### Locating the biaxial strain in the (0001) plane at which ZnBeSe2 (R3m) attains a given mean nearest-neighbour distance

This section reports on a search for the biaxial strain in the (0001) plane at which ZnBeSe2 (R3m) attains a mean nearest-neighbour distance of 2.2987 Å, with a tolerance of 0.0006 Å. All runs use PET-MAD-S 1.6 in UPET 0.3.1. The runs are restricted to 0, +0.5, +1 and +1.5 %, and no other settings are available.

The initial run was made at 0 % and produced 2.2872 Å. The value obtained so far is too low. Since stretching a crystal usually moves its atoms apart, the next run was made at +1 %, which gives 2.2946 Å. A linear estimate from the last two results places the target at about +1.55 %. The run was made at +1.5 %, the closest setting available, and yielded 2.2984 Å. The result is within the tolerance, so no further runs are required.